This section searches 13 crystals that contain titanium for a density of states near the Fermi level of 0.82 states/eV per atom ± 0.03 states/eV per atom. Calculations use PBEsol in GPAW, one candidate at a time. Earlier calculations give the following mean nearest-neighbour distance for each candidate.

```
candidate,structure,mean nearest-neighbour distance (Å)
Ti2HF,P-4m2,1.884
TiMoSi2,Pmn2_1,2.503
Ti2N,I4_1/amd,2.034
TiAlCuAg,P4mm,2.641
HfTi2NiSi4,P4/mmm,2.692
TiTaW2Mo4,R-3m,2.711
Ti2SiGe,Pmc2_1,2.512
ScTiCu2,P4/mmm,2.663
Zr6TiTe2,P-62m,2.836
TiNi,WC type,2.567
HfTi2N3,I4/mmm,2.091
ZrTiN2,R-3m,2.170
TiTa2VGe4,P2/m,2.538
```

In earlier results for crystals that contain titanium, mean nearest-neighbour distance and density of states near the Fermi level mostly rise together: a larger mean nearest-neighbour distance means a higher density of states near the Fermi level. This informs which candidate is tried.

1. Candidate 1: Ti2SiGe, result 0.29 states/eV per atom.
2. Since the value is below the target, Zr6TiTe2 is chosen for its larger mean nearest-neighbour distance (2.836 Å). Result: 0.81 states/eV per atom.

The crystal sought has been found, after two runs.